Finding the pressure that gives Al2O3 (R-3c) the wanted volume per atom

Let's find which pressure brings the volume per atom of Al2O3 (R-3c) to 8.278 Å³, within 0.010 Å³. The calculations use rigid-ion Morse in LAMMPS 22 Jul 2025. Runs exist for 0, 2, 4 and 8 GPa. Those are the only settings we can pick from.

Starting at 8 GPa, the result is 8.112 Å³.

The current value is too low. It is known that pressure lowers the volume per atom. Following that, the next setting is 4 GPa, with a result of 8.220 Å³.

If we draw a straight line through the last two runs, it reaches the target at about 1.9 GPa. The nearest setting we can use is 2 GPa, and that gives 8.278 Å³.

That meets the target of 8.278 Å³ within the tolerance. The search took three runs in total.